Calculations with PBEsol in GPAW are used to find out at which biaxial strain in the (001) plane the mean nearest-neighbour distance of TaSiAs (P4/nmm) equals 2.611 Å, within 0.002 Å. Only the following settings are available for runs: -0.5, 0, +0.5 and +1 %.

At 0 %, the starting point, the result is 2.598 Å. Because stretching a crystal usually moves its atoms apart, a result that is too low points toward +1 %. Running at +1 %, we obtain 2.614 Å. The target lies between the results at 0 % and +1 %, so we try +0.5 %, which lies between them. It gives 2.606 Å. The available settings +0.5 % and +1 % are neighbours, and the target of 2.611 Å lies between their results, yet neither result is within the tolerance. The closest of the two is +1 %, with 2.614 Å. A straight line between the two results reaches the target at about +0.81 %.